The aim is to find the pressure at which TiAl3 (I4/mmm) has a Debye temperature of 658.54 K, to within 2.00 K. Calculations use PET-OMAD-S in UPET. The choice of setting is limited to 0, 1.5, 3 and 6 GPa.

We start at 0 GPa. The result is 644.18 K.

The first run was at an end of the available range, and the result came out too low. This leaves settings on one side only. The next choice is 1.5 GPa, which gives 658.00 K. This lies within the tolerance. The search stops here, after two runs.